Among 15 films that contain platinum, which one has a maximum atomic spin moment close to 2.887 μB? We accept anything within 0.090 μB. Each run is a PBE calculation in VASP 6.6.1. We start from what earlier calculations give us. That is the density of states near the Fermi level of every candidate, listed below.

| candidate | crystal structure | film | DOS within 0.2 eV of the Fermi level (states/eV per atom) |
|---|---|---|---|
| Fe3Co2Pt(100) | P2/m | 6.3 Å | 0.663 |
| FeNi4Pt2(11-20) | R-3m | 4.0 Å | 1.499 |
| FeNiPt(11-20) | P3m1 | 6.7 Å | 0.981 |
| Ni3Pt(100) | C2/m | 4.2 Å | 1.851 |
| Al2CoPtRu2(110) | P4mm | 6.2 Å | 1.003 |
| CoNi3Pt2(100) | C2/m | 19.2 Å | 1.361 |
| Fe3CoPt(0001) | – | 8 Å, Pt at the surface | 0.868 |
| FeNiPtMo(110) | P4mm | 5.7 Å | 1.018 |
| FeNi2Pt(11-20) | P-6m2 | 6.6 Å | 1.118 |
| MnPtSb(110) | – | 11 Å, Mn at the surface | 0.411 |
| NiPdPt2(110) | Pmmm | 8.9 Å | 1.686 |
| Ni3AuPt(100) | – | 8 Å, Au at the surface | 1.571 |
| Fe3Ni2Pt(100) | Cmmm | 7.3 Å | 1.088 |
| CoPt(10-10) | R-3m | 5.5 Å | 1.292 |
| Co2Pt3Ir(11-20) | – | 8 Å, Ir at the surface | 1.310 |

For films that contain platinum, a higher density of states near the Fermi level mostly goes with a smaller maximum atomic spin moment. That is what earlier results show. So it guides which candidate we pick.

We start with MnPtSb(110). The result is 3.969 μB. The result is too high, so the next density of states near the Fermi level should be higher. Fe3CoPt(0001) has 0.868 states/eV per atom. It gives 2.845 μB. This is close enough to 2.887 μB. So this crystal is the one we wanted.